Using PBE in GPAW 26.7.0, we searched for the thickness of a film with (110) faces at which SiS2 (I-42d) has a band gap of 2.456 eV, within 0.006 eV. Only 8, 10, 12 and 14 Å are available as settings for the runs.

We started at 14 Å. This gives 2.473 eV. The result of the first run was too high. That run used a setting at the end of the range, so only one side was left to search. With 10 Å, the value was 2.455 eV. The search stops here, since the result matches 2.456 eV within the tolerance.